Finding the biaxial strain in the (10-10) plane at which Ga5InN6 (P31m) reaches the wanted effective hole mass

We look for the biaxial strain in the (10-10) plane at which Ga5InN6 (P31m) has an effective hole mass of 0.381 mₑ, within 0.004 mₑ. All runs use PBEsol in VASP. The available settings are limited to -2, -1, 0, +1 and +2 %.

At 0 %, the first run gives 0.371 mₑ. This is too low, and one run does not show which way to go, so a second run follows at +1 %. It gives 0.345 mₑ. Wrong direction. We switch to the other side, −2 %, and get 0.398 mₑ. A straight line through the last two results meets the target at about −1.0 %, so we run at the nearest available setting, −1 %, and get 0.383 mₑ. The target, 0.381 mₑ, is met within tolerance. Search complete.